Here the goal is an electron affinity of 4.71 eV, to within 0.10 eV, and the candidates are 12 films with (100) faces that contain nitrogen. Using PBE in SIESTA 5.4.2, we calculate them one at a time. These calculations start from structures that had already been relaxed with another method, PBEsol.

Previous calculations provide a starting point: the band gap of each candidate, shown here.

```
candidate       crystal structure                    film  band gap (eV)
NaScZn4N4(100)               P2/m                   5.8 Å           1.15
Sc2AlN3(100)               Cmc2_1                  16.0 Å           0.96
Sc2InN3(100)                 C2/m                  13.6 Å           0.80
CsLaCdN2(100)              Cmc2_1                   7.4 Å           0.38
AlGa4N5(100)                  I-4                  14.1 Å           0.20
YSc2InN4(100)               I-4m2                   6.9 Å           0.90
Sc5InN6(100)                 C2/m                  14.3 Å           0.15
YSc2In3N6(100)                  –  10 Å, Y at the surface           0.33
YSc4N5(100)                  C2/m                  18.6 Å           0.25
MgSiN2(100)                Pna2_1                   7.9 Å           2.25
Sc3Al2N5(100)                C2/m                   8.8 Å           0.94
Mg2SiSnN4(100)                I-4                   9.4 Å           0.16
```

For films with (100) faces that contain nitrogen, earlier results show that band gap and electron affinity tend to move in opposite directions: a larger band gap mostly means a smaller electron affinity. We use this to pick the next candidate. We start with MgSiN2(100), which comes out at 2.36 eV. The value lies below the target. A crystal with a smaller band gap should help, so Sc2AlN3(100) (0.96 eV) is next, giving 1.34 eV. So Sc2AlN3(100) went the wrong way. The rule of thumb does not always hold, and the band gap is only part of the picture. Since the value falls short, we look for a smaller band gap and choose Mg2SiSnN4(100), with 0.16 eV. Its result is 4.76 eV. That matches the target of 4.71 eV, so this crystal is the one the search was after.